**Crystals that contain antimony: search by mean nearest-neighbour distance**

Among 14 crystals that contain antimony, one with a mean nearest-neighbour distance of 2.31 Å (tolerance 0.02 Å) is wanted. Candidates are calculated singly with HSE06 in the unnamed plane-wave code. The mean atomic mass of each candidate is already known:

```
candidate	structure	mean atomic mass (u)
AgSbSeS	R3m	85
Mg2SbN3	Cmc2_1	35
Al4GeSb2Te	I-42m	69
AlGa4Sb4N	R3m	81
Ga4GeSb2Te	I-42m	90
Ga3InBSb5	R3m	94
AlIn3Sb3N	P3m1	94
MgCdPb2Sb4	I-4	130
GaIn2SbAs2	P3m1	95
InSb2BrO4	P4/mmm	63
Al5InSb6	C222	82
Ga3In5Sb8	I-4m2	110
In5Sb3P2	R3m	100
La3Sb2S	P-3m1	115
```

Among crystals that contain antimony, a higher mean atomic mass has mostly gone with a larger mean nearest-neighbour distance in earlier results. The search uses this to pick candidates.

1. Starting with AgSbSeS, we obtain a mean nearest-neighbour distance of 2.79 Å.
2. Since the value is too high, we choose Mg2SbN3, whose mean atomic mass is lower at 35 u. The result is 2.00 Å.
3. A straight line through the two latest results suggests a mean atomic mass of about 55 u. The next run is for InSb2BrO4, at 63 u, and gives 2.32 Å.

InSb2BrO4 gives 2.32 Å, which meets the target of 2.31 Å. In total this needed three runs.